Dependence of the minimum direct gap of HfSnSe3S (P3m1) on the biaxial strain in the (0001) plane

At what biaxial strain in the (0001) plane does the minimum direct gap of HfSnSe3S (P3m1) come to 1.824 eV, within 0.020 eV? To find out, calculations were run with HSE06@PBE in GPAW 26.7.0. The atomic positions and cell shapes were optimized in advance with another method, PBE+D3(BJ). Calculations are available only at the settings -3, -1.5, 0, +1.5 and +3 %.

The first run, at +1.5 %, gives 1.769 eV.

Since the result is too low and its dependence on the setting is not yet known, a second calculation is made at +3 %, giving 1.813 eV. Since this value is within the tolerance of the target value, no further runs are needed.